Searching crystals of space group P2/m that contain nitrogen for a chosen formation energy

There are 12 crystals of space group P2/m that contain nitrogen to choose from. We want one whose formation energy is -1.1780 eV/atom, to within 0.0500 eV/atom. The formation energy is calculated for each candidate in turn, with UPET 0.3.1 at the PET-OMat-S+D3(BJ) level. We list the mean atomic mass of each candidate, which is already known.

```
candidate   mean atomic mass (u)
YAl2InN4                   39.21
Sc3InN4                    38.21
Y3Sc2InN6                  46.29
Sc3AlIn2N6                 39.63
Y2ScAlN4                   38.22
Sc2AlIn3N6                 45.45
YSc2InN4                   43.71
Sc5AlN6                    27.98
YScAlInN4                  41.46
Sc7InN8                    33.85
AlIn5N6                    57.09
ScAlIn2N4                  44.70
```

Earlier results for crystals of space group P2/m that contain nitrogen show a trend. Those with a higher mean atomic mass mostly have a higher formation energy. We use this to guide the choice.

The search begins with Sc7InN8, which gives -1.8416 eV/atom. Too low. We move to a higher mean atomic mass and try YScAlInN4 (41.46 u). The result is -1.2270 eV/atom. This crystal matches the target within the tolerance. The search is done.